## Tuning the mean nearest-neighbour distance of NbRuW2O8 (Cmmm) by pressure

At what pressure is the mean nearest-neighbour distance of NbRuW2O8 (Cmmm) equal to 1.9702 Å, within 0.0010 Å? PBE calculations in SIESTA give the answer. The search is limited to 0, 3, 6, 9 and 12 GPa, as runs at other settings are not possible.

The search starts at 0 GPa, with a result of 1.9928 Å. So far the result is too high. Because pressure usually brings the atoms closer together, the search moves to 6 GPa, which gives 1.9769 Å. By a straight line through the last two points, the target lies at about 8.5 GPa. 9 GPa is the nearest setting and gives 1.9696 Å. That result is close enough to 1.9702 Å. The search stops after three runs.

The runs, in the order in which they were carried out, are as follows.

| pressure (GPa) | mean nearest-neighbour distance (Å) |
|---|---|
| 0 | 1.9928 |
| 6 | 1.9769 |
| 9 | 1.9696 |